The task was to find the pressure that brought the band gap of Al2O3 (R-3c) to 7.545 eV, within 0.040 eV. Calculations were done with r2SCAN in GPAW. The structures had been relaxed beforehand with PBEsol. Only the settings 0, 5, 10 and 15 GPa were accessible to the calculations.

Starting at 0 GPa, we obtained 7.063 eV. Because the first run, at an extreme setting, already gave a value that was too low, the search could only move in one direction. 5 GPa came next and gave 7.312 eV. A straight line through the last two runs reached the target at about 9.7 GPa. The nearest available setting was 10 GPa, which gave 7.547 eV. It was within the tolerance, so the search stopped there.